The aim is to identify, among 12 crystals of space group P-4m2, a crystal whose band gap is 0.759 eV within 0.060 eV. Candidates are calculated sequentially with LDA, using Elk. The crystal structures had been relaxed beforehand with PBEsol. The mean atomic mass of each candidate is already known and is listed below.

```
candidate,mean atomic mass (u)
Zn2TeS,72.60
CdZnS2,60.48
ScAlAs2,55.45
AlBAs2,46.91
Ga2SbAs,84.03
HgCdSe2,117.74
Zn2SeS,60.45
Ga2SbP,73.05
AlInP2,50.94
SiGe2Pb,95.14
In2SbP,95.59
Al2SbP,51.67
```

Among crystals of space group P-4m2, a higher mean atomic mass has in earlier results mostly gone with a smaller band gap, and the choice is made accordingly. The first calculation, for AlInP2, gives 1.489 eV. The result is too high. The next candidate therefore has a higher mean atomic mass: Ga2SbAs, at 84.03 u, which gives 0.000 eV. The last two results, taken on a straight line, reach the target at a mean atomic mass of approximately 67.16 u. The candidate closest to this value is Zn2TeS (72.60 u), for which the result is 0.789 eV. This lies within the tolerance, which identifies this crystal as the one sought.